**Screening of crystals that contain oxygen for a target volume per atom**

The question addressed was which of 13 crystals that contain oxygen attains a volume per atom of 9.41 Å³, within 0.30 Å³. The volume per atom was calculated successively for single candidates, using HSE06 with the unnamed code.

The table below gives the previously known mean atomic mass of each candidate.

```
candidate          structure  mean atomic mass (u)
AlGa2Au3O6              C2/m                 71.11
Gd3YSc4O12                Pm                 46.62
ScTaPb2O6               I4/m                 73.63
LaAlO3      cubic perovskite                 42.78
W2SO5                   P4mm                 59.97
AlGaAg2O4              P-3m1                 47.06
LiTa2AgO6                 R3                 57.27
CdO                      R3m                 64.20
BaCa3Sb2O               I4mm                 73.87
SeO3                    R-3c                 31.74
Lu3Si5N9O               Pbcm                 44.86
BaNiO2                  Cmcm                 57.01
ScTaPb2O6              Fm-3m                 73.63
```

In earlier results for crystals that contain oxygen, candidates with a higher mean atomic mass mostly showed a larger volume per atom as well. The search is directed accordingly.

The first candidate was AlGa2Au3O6, for which a volume per atom of 11.73 Å³ was obtained. A result above the target was obtained, so CdO was selected, having a lower mean atomic mass of 64.20 u. The calculation gave 16.32 Å³. The result for CdO moved away from the target, contrary to the rule of thumb. The mean atomic mass is therefore not the only factor, and the search was continued. Since the last result was too high, a candidate with a lower mean atomic mass was taken. For Lu3Si5N9O (44.86 u), 11.58 Å³ was obtained. Drawing a straight line through the previous two results pointed to a mean atomic mass of about 36.01 u. Among those left, SeO3 (31.74 u) was closest. Its result was 9.32 Å³. This crystal is therefore the one that was sought, and the search is ended.